Search for a given effective electron mass among crystals that contain silicon

The target is an effective electron mass of 0.22 mₑ, within 0.01 mₑ, among 9 crystals that contain silicon. Each candidate is calculated in turn with PBE+D3, using CP2K. Structural relaxation preceded these calculations and was done with r2SCAN.

Each candidate's band gap, taken from earlier calculations, is shown in the following table.

```
candidate,band gap (eV)
SiGeO4 (P2_1/c),3.0
CdSi2SnO7 (C2),2.9
SiSn3O8 (P2),1.7
SnSiO4 (Pnc2),2.5
K2SiF6 (Fm-3m),7.7
Zn4SiGeSn2N8 (P1),1.4
Zn2SiSnN4 (Pc),1.7
CdSiGeSnO7 (P1),2.4
Si3SnO8 (P2),3.7
```

In earlier results for crystals that contain silicon, crystals whose band gap is larger mostly had a larger effective electron mass. The search follows this rule within the family. Starting with K2SiF6 gives 0.57 mₑ. Since the result exceeds the target, CdSiGeSnO7 follows, its band gap being smaller at 2.4 eV. The result is 0.30 mₑ. Too high a value calls for a smaller band gap. The candidate Zn4SiGeSn2N8, with 1.4 eV, is calculated next and gives 0.17 mₑ. With the result too low, SiSn3O8 is chosen for its larger band gap of 1.7 eV. It returns 0.21 mₑ. With this result, the crystal sought has been found, and the search stops after four runs.